Sought: the biaxial strain in the (010) plane that gives CoMo2S4 (C2/m) a mean nearest-neighbour distance of 2.3231 Å ± 0.0010 Å. Method: PBE. Program: VASP 6.6.1. Calculations are available only at -2.25, -1.5, -0.75 and 0 %.

The search begins at −1.5 % with a result of 2.3146 Å. It is known that stretching a crystal usually moves its atoms apart. As the value so far is too low, the search continued with 0 %. The result was 2.3323 Å.

The straight line through the previous two results meets the target at roughly −0.78 %, so the next run is at −0.75 %, the closest setting available. It gives 2.3234 Å. The deviation from the target 2.3231 Å is within the tolerance, so the search stops here.